At what share of S replaced by Te does the transverse speed of sound of PbS (rock salt) come to 1.624 km/s, give or take 0.020 km/s? This search answers the question with PET-OMat-S calculations run in UPET. Runs are available at 0, 25, 50, 75 and 100 % and at no other settings.

The first run, at 100 %, gives 1.502 km/s. With the starting setting at the edge of what is available and its result below the target, the search can only proceed in one direction. It moves to 75 %, where the calculation returns 1.633 km/s. That is within the tolerance, and the search stops here, after two runs in total. By interpolation between the runs, exactly 1.624 km/s would fall at roughly 76.7 %.